The question is which of 12 crystals that contain nitrogen has a mean nearest-neighbour distance of 1.0691 Å, within 0.0400 Å. The mean nearest-neighbour distance is calculated with rVV10 in the unnamed plane-wave code, for one candidate at a time. The candidates and their known values of mean atomic mass are shown below.

```
candidate         mean atomic mass (u)
GaB2PN2 (Amm2)                    25.1
GaBSbN (R3m)                      54.1
H4CN2O (P-42_1m)                   7.5
Ga2BrN (P-6m2)                    58.3
AlBAsN (P3m1)                     31.7
TiNbN2 (P4/mmm)                   42.2
H4CN2O (P2_1/c)                    7.5
Al3B4N7 (Cm)                      15.9
H4SeCN2 (Pnma)                    15.4
InBN2 (P-3m1)                     38.4
InB3N4 (Imm2)                     25.4
BN (Fmm2)                         12.4
```

Earlier work on crystals that contain nitrogen gives a rule. A higher mean atomic mass mostly means a larger mean nearest-neighbour distance. The search follows this rule.

First, GaB2PN2 is calculated. The result is 1.5884 Å.

This lies above the target. A crystal with a lower mean atomic mass is tried next: H4CN2O (P-42_1m), at 7.5 u. The result is 1.0860 Å.

The value is close enough to 1.0691 Å. This crystal is therefore the answer.